Among 11 crystals of space group I-42d, one with a volume per atom of 25.2 Å³, within 0.5 Å³, is sought. Candidates are calculated one at a time with PBE in SIESTA. Known values of mean atomic mass for the candidates:

```
candidate  mean atomic mass (u)
Sc2CdS4                    47.2
AlAgS2                     49.7
GeO2                       34.9
La2CdS4                    74.1
Zn2SiO4                    31.8
InAlN2                     42.5
SiS2                       30.7
LiPN2                      16.5
ScInN2                     46.9
Zr2HfN4                    59.6
CdBi2S4                    94.1
```

In earlier results for crystals of space group I-42d, mean atomic mass and volume per atom mostly rise together, a higher mean atomic mass coming with a larger volume per atom. The next candidate is chosen accordingly.

The search starts with ScInN2: 15.5 Å³. The value is too low, so CdBi2S4 is tried next for its higher mean atomic mass of 94.1 u. It gives 27.0 Å³. This is more than the target, which points toward a lower mean atomic mass. La2CdS4, with 74.1 u, gives 23.6 Å³. After three runs, the search ends without a match. The mean atomic mass sought lies between 74.1 u and 94.1 u, and none of the remaining candidates has a value there. The nearest was La2CdS4's, at 23.6 Å³.